For Bi (P4/nmm), I'm looking for the pressure that gives a density of 10.441 g/cm³ ± 0.040 g/cm³, using PBEsol in CP2K. Calculations were possible at 0, 0.5, 1, 1.5 and 2 GPa, and at no other settings.

Starting point 0 GPa, result 10.093 g/cm³.

The value so far is too low. Since pressure raises the density, the next run goes to 1 GPa, which gives 10.344 g/cm³.

Drawing a straight line through the last two results puts the target near 1.39 GPa. I ran the nearest setting, 1.5 GPa, and got 10.548 g/cm³.

No setting hits the target. 1 GPa and 1.5 GPa are neighbours and their results bracket 10.441 g/cm³, yet both fall outside the tolerance. Best of the two is 1 GPa at 10.344 g/cm³. Interpolating linearly, the target would be reached near 1.24 GPa.